**Adjusting the isotropic strain to reach a set pressure in ZnSe (zinc blende)**

The aim was to find the isotropic strain for which ZnSe (zinc blende) has a pressure of 5.2 GPa, to a tolerance of 0.5 GPa. Calculations were carried out with PBE in the unnamed code. Runs are available at -2.5, -2, -1.5, -1, -0.5, +0.5, +1.5, +2, +2.5 and +3 % and at no other settings.

The first run was performed at +0.5 % and gave -0.8 GPa. The next setting, -2.5 %, was selected on physical grounds: the value so far was too low, and compressing the lattice raises the pressure. This run gave 5.1 GPa. This meets the target: at -2.5 %, the value is 5.1 GPa, reached after two runs.